Which of 12 crystals that contain silicon has a minimum direct gap of 2.91 eV, within 0.10 eV? To answer this, we calculate the minimum direct gap with LDA in VASP, one candidate at a time. Before these calculations, the structures had been relaxed with another method, PBEsol. Each candidate's mean atomic mass is known in advance. The values are as follows.

```
candidate  structure  mean atomic mass (u)
Y3Si6N11        P4bm                 29.47
Si3Ge2          C2/m                 45.90
HfSiO4          Cmmm                 45.10
ZrSiO4        P2_1/c                 30.55
Si3N4          I-43d                 20.04
Si3GeO8         Immm                 23.74
ZnSiCS           R3m                 34.38
Si9Ge             Cm                 32.54
Si3N4           P31c                 20.04
HfSiC2           R3m                 57.65
Si3Ge2            Cm                 45.90
Si7Ge            R3m                 33.65
```

In earlier results for crystals that contain silicon, the mean atomic mass and the minimum direct gap have mostly moved in opposite directions, so that a higher mean atomic mass usually means a smaller minimum direct gap. We follow this pattern when choosing the next candidate.

For the first candidate, Si9Ge, the minimum direct gap is 0.82 eV.

As the value falls short of the target, a crystal with a lower mean atomic mass is chosen next. This is Si3N4 (P31c), at 20.04 u, and the result is 4.59 eV.

A linear estimate from the two most recent results suggests a mean atomic mass of roughly 25.61 u. The closest candidate left is Si3GeO8, at 23.74 u, which yields 3.83 eV.

A straight line through the last two results puts the target at a mean atomic mass of about 28.22 u. Of the remaining candidates, Y3Si6N11 comes nearest, with 29.47 u, and gives 2.98 eV.

This matches the target within the tolerance, so this crystal is the one we were looking for.